At what biaxial strain in the (001) plane does the Fermi velocity of TaC (rock salt) equal 9.764 ×10⁵ m/s to within 0.020 ×10⁵ m/s? This is determined by PBEsol calculations in SIESTA 5.4.2. The set of permitted settings is restricted to -1.6, -0.8, 0, +0.8 and +1.6 %.

At 0 % the calculation yields 9.892 ×10⁵ m/s. The value exceeds the target, and the direction of the dependence is not yet known. A second run at -0.8 % gives 9.980 ×10⁵ m/s. The linear estimate based on the last two runs is +1.16 %. At +0.8 %, the nearest setting available, the result is 9.762 ×10⁵ m/s. The deviation from 9.764 ×10⁵ m/s is within the tolerance. The search is complete after three runs.